## Finding the biaxial strain in the (0001) plane that gives Al5InN6 (P3m1) the wanted minimum direct gap

The question was at which biaxial strain in the (0001) plane the minimum direct gap of Al5InN6 (P3m1) reached 1.18 eV, within 0.02 eV. I answered it with calculations using PBEsol in PySCF. I used structures that had been relaxed beforehand with r2SCAN. The set of settings open to calculation was -3, -2, -1 and 0 %, and nothing else.

The first run, at 0 %, gave 1.51 eV. The result from the first run, made at an end setting, was too high. Because no setting existed past that end, the search could only continue in one direction, and -2 % gave 1.30 eV. A linear estimate from the previous two points gave about -3.1 %. I ran the nearest available setting, -3 %, which gave 1.18 eV. That was within the tolerance of the target, so the search stopped there.